# Finding the strain along [0001] under uniaxial stress that gives BaTiO3 (R3m) the wanted uniaxial stress

This entry searches for the strain along [0001] under uniaxial stress at which the uniaxial stress of BaTiO3 (R3m) is 1.44 GPa, allowing 0.30 GPa. PBE calculations in Quantum ESPRESSO supply the values. The calculations can be set up at -1.6, -0.8, +0.8 and +1.6 %, and at no other settings.

Starting at +1.6 %, the calculation gives 2.82 GPa. The value so far is too high. Since more stretching needs more tensile stress, the next run moves to -0.8 %, which gives -1.62 GPa. The straight line through the two latest points crosses the target at roughly +0.85 %. At +0.8 %, the nearest setting, the value is 1.46 GPa. The target is reached at +0.8 %, where the value is 1.46 GPa. In total, three runs were made.